Band gap of CaS (rock salt) as a function of strain along [001] under uniaxial stress

Search for the strain along [001] under uniaxial stress that brings the band gap of CaS (rock salt) to 2.341 eV, within 0.004 eV. The values are calculated with PBE+D4 in VASP. The set of possible settings is fixed. It consists of -2, -1, 0, +1 and +2 %.

Start at 0 %. Result: 2.317 eV. This is too low. One run does not show the direction. A second run at −2 % gives 2.255 eV.

A straight line through the last two runs reaches the target at about +0.8 %. The nearest available setting is +1 %. It gives 2.329 eV. Not far enough yet. Continuing in the same direction, the run at +2 % gives 2.341 eV. The result is close enough to the target 2.341 eV. No further run is needed.